Finding the biaxial strain in the (010) plane at which TiPt4Si3 (Pm) reaches a target density

The question is at which biaxial strain in the (010) plane the density of TiPt4Si3 (Pm) reaches 12.441 g/cm³, within 0.007 g/cm³. This can be answered with calculations using PBEsol in VASP. Only the following settings can be run: -2.4, -1.6, -0.8 and 0 %.

A first run at 0 % comes out at 12.308 g/cm³. The value so far is too low. Since stretching a crystal usually lowers its density, the next setting to try is −1.6 %, which gives 12.397 g/cm³. A linear estimate based on the last two runs suggests −2.39 %. The closest setting is −2.4 %, and the calculation there gives 12.443 g/cm³. This result is close enough to 12.441 g/cm³, and the search ends after three runs.

To keep track, this table collects each run mentioned above in chronological order.

```
strain (%)  density (g/cm³)
0                    12.308
−1.6                 12.397
−2.4                 12.443
```